For BAs (zinc blende), we search for the pressure that gives a volume per atom of 13.62 Å³ within 0.07 Å³. The calculations use PET-OMat-S in UPET. The available settings are 0, 4, 8, 12 and 16 GPa, and no others.

At 0 GPa, the first run yields 13.98 Å³.

So far the result is too high, and pressure lowers the volume per atom. The search therefore continues with 4 GPa and obtains 13.58 Å³.

The value falls within the tolerance, and the search concludes here.

For exactly 13.62 Å³, interpolation between the runs suggests about 3.60 GPa.